### Matching a required band gap within a set of crystals of two elements

Among 10 crystals of two elements, one is sought whose band gap equals 5.466 eV within 0.100 eV. The candidates are calculated one after the other with PBEsol in Quantum ESPRESSO. Before these calculations, the structures were relaxed with PBE. The candidates are listed below together with their known mean atomic mass.

```
candidate  structure  mean atomic mass (u)
AlAs        wurtzite                    51
Nb2O5           Pmmn                    38
IrW           P4/mmm                   188
Ag5Hg           P3m1                   123
SrC2          I4/mmm                    37
OsB2            Pmmn                    71
SiO2          P6_422                    20
Nb5O12            C2                    39
Na2S            Pnma                    26
Ir2Ru      CdI2 type                   162
```

The choice is guided by earlier results for crystals of two elements: where the mean atomic mass is higher, the band gap mostly takes a smaller value. Starting with Nb2O5, the calculated band gap is 2.438 eV. To raise the result, the search moves to a lower mean atomic mass: SiO2, with 20 u, gives 5.480 eV. As this agrees with the target value of 5.466 eV within the tolerance, this crystal is the one sought.